This section seeks the strain along [110] under uniaxial stress at which CoSi2 (fluorite) attains a Drude plasma energy of 6.439 eV, to within 0.005 eV, using PBEsol as implemented in the unnamed plane-wave code. Calculations are available only at -1, 0, +1 and +2 %, so the answer can be given only in terms of these settings.

The first run, at 0 %, gives 6.479 eV.

With the value too high and only one point available, it is unclear which way the setting should move, so a further run is made at +1 %, where the result is 6.441 eV.

The result is thus within the tolerance, which concludes the search after two runs.